At what biaxial strain in the (0001) plane does the band gap of Ga4SeS3 (P3m1) reach 1.13 eV, within 0.03 eV? Calculations with PBE+D3 in VASP answer this question. The structures used here come from an earlier relaxation with PBE+D3(BJ). Only the settings -1.6, -0.8, 0, +0.8 and +1.6 % can be computed.

The first run, at +1.6 %, gives 0.96 eV. With the first run at the edge of the range and its value too low, one side of the range is closed. The next run is at 0 %. Its value is 1.33 eV.

The last two runs define a straight line. It meets the target at roughly +0.86 %, so the next run is at +0.8 %. The value is 1.14 eV. The tolerance is satisfied. The search therefore ends.